## Candidates among crystals that contain tantalum for a chosen formation energy

This entry records a search among 14 crystals that contain tantalum for one with a formation energy of -3.5113 eV/atom, within 0.1000 eV/atom. Candidates are calculated one after another with r2SCAN, using VASP 6.6.1.

Previously calculated values of the mean nearest-neighbour distance are as follows for each candidate.

```
candidate          structure  mean nearest-neighbour distance (Å)
Ca2TaSnO6             P4/mmm                               2.1737
Ta3WN4                  Imm2                               2.2115
ZrTaN                 P4/nmm                               2.2189
TiTaAl2               P4/mmm                               2.8222
MgScTaAs                Pmmn                               2.6309
Ta2NbP3                 P3m1                               2.4058
TaVCN                 P4/mmm                               2.1389
LaScTa2O8                 P2                               1.9803
TaClF3      cubic perovskite                               2.1919
TaCo3Ru3Mo             P-4m2                               2.6298
TaAlCoCu                Pmm2                               2.4294
Ta2Nb3N5                R-3m                               2.1916
HfTaNb2C4               Cmmm                               2.2430
TaTl3S4                I-43m                               2.6102
```

Candidates are picked using a trend seen in earlier results for crystals that contain tantalum, where a larger mean nearest-neighbour distance mostly goes with a higher formation energy.

TaVCN is tried first and gives -0.8618 eV/atom. Since this lies above the target, the next candidate is LaScTa2O8, with a smaller mean nearest-neighbour distance of 1.9803 Å. It gives -3.4858 eV/atom. This crystal is therefore the one that was looked for, and no further candidates need checking.